The aim is to find the biaxial strain in its plane that brings the mean nearest-neighbour distance of CrSbS3 (single layer) to 2.397 Å with a tolerance of 0.001 Å. Calculations are carried out at the PBEsol level in VASP 6.6.1. Runs are available exclusively at -2.4, -1.2, 0, +1.2 and +2.4 %, and no intermediate settings were examined.

Starting at 0 %, we obtain 2.393 Å. The result to date is too low. It is established that stretching a crystal usually moves its atoms apart, so the search continues with +1.2 %, for which a value of 2.397 Å is obtained. The target is reproduced within the tolerance, and the search terminates at this point.